This section asks which pressure gives Nb3V2N5 (R-3m) a lattice parameter c of 36.6643 Å, within 0.0100 Å, and answers it with PBEsol calculations in VASP 6.6.1. Calculations can be done at 0, 2, 4 and 6 GPa and at no other setting.

A first calculation at 0 GPa yields 36.8675 Å.

It is known that pressure usually shortens the lattice parameters. With the current value too high, the search continues at 4 GPa, which yields 36.7248 Å.

A straight line through the last two runs reaches the target at about 5.7 GPa. The nearest setting available is 6 GPa, which gives 36.6595 Å.

This is within the tolerance, and the search ends.

All runs described in this section are collected in the following table in the order they were carried out.

```
pressure (GPa)    c (Å)
0               36.8675
4               36.7248
6               36.6595
```